Among 12 crystals of three elements, which reaches a longitudinal speed of sound of 6.63 km/s to within 0.10 km/s? MACE calculations with MACE-MPA-0, one candidate at a time, will tell. Table: mean nearest-neighbour distance of each candidate, from earlier calculations.

| candidate | structure | mean nearest-neighbour distance (Å) |
|---|---|---|
| Ca2SnO4 | Pbam | 2.183 |
| VCoSi | half-Heusler | 2.369 |
| NiPt3Si4 | Pm | 2.387 |
| Lu3MgO | Pm-3m | 2.574 |
| TlAuP2 | R3m | 2.475 |
| Fe3Co2Pt7 | P-4m2 | 2.694 |
| NbAl5Rh4 | P4/mmm | 2.612 |
| ScPdIr | Imma | 2.761 |
| VInO3 | R3c | 2.055 |
| NbSbO5 | Cc | 1.936 |
| MnAl2B6 | R-3m | 1.904 |
| GeSn6C5 | P31m | 2.244 |

Guide for the choice: in earlier results for crystals of three elements, the longitudinal speed of sound was mostly lower where the mean nearest-neighbour distance was larger.

The first candidate is NbAl5Rh4, with a longitudinal speed of sound of 6.43 km/s. Below the target. Next is Lu3MgO, whose mean nearest-neighbour distance is smaller at 2.574 Å, with a result of 3.87 km/s. The result for Lu3MgO moved away from the target, against the rule of thumb, so the mean nearest-neighbour distance is not all that matters. Since that is too low, Ca2SnO4, with a smaller mean nearest-neighbour distance of 2.183 Å, is next. Result: 6.57 km/s. The crystal fits the target 6.63 km/s. The search is finished.